## Screening films that contain oxygen for a target electron affinity

I have 12 films that contain oxygen to choose from, and I want one with an electron affinity of 3.041 eV within 0.200 eV. I compute the electron affinity for one candidate at a time, with PBEsol in SIESTA 5.4.2. The starting point was a set of structures relaxed earlier with LDA. For each candidate, the band gap from earlier calculations is listed below.

```
candidate      crystal structure    film  band gap (eV)
ZrSiO4(110)             I4_1/amd   4.6 Å           3.98
MgSiO3(001)                 Pnma   9.5 Å           3.56
TiO2(110)               P4_2/mnm   6.4 Å           2.38
LiNbO3(11-20)                R3c   7.6 Å           2.62
ScInO3(11-20)                R-3  10.7 Å           2.38
YTaO4(010)                  P2/c  16.1 Å           4.17
KScO2(11-20)                R-3m   7.9 Å           3.11
Al2O3(001)                  C2/m   5.4 Å           3.19
LaYSc2O6(010)                 Cm   5.1 Å           3.14
NaNbO3(11-20)                R3c   5.4 Å           3.32
HfSiO4(110)             I4_1/amd   9.2 Å           4.56
Au4S3O3(100)                  C2  17.1 Å           0.21
```

To choose the next candidate, I relied on earlier results for films that contain oxygen: in these, a larger band gap mostly comes with a smaller electron affinity.

The first candidate is YTaO4(010), with an electron affinity of 3.276 eV. Above target, so the next candidate is HfSiO4(110), with a larger band gap of 4.56 eV. It gives 3.223 eV. This is the crystal I was looking for, so the search ends after two runs.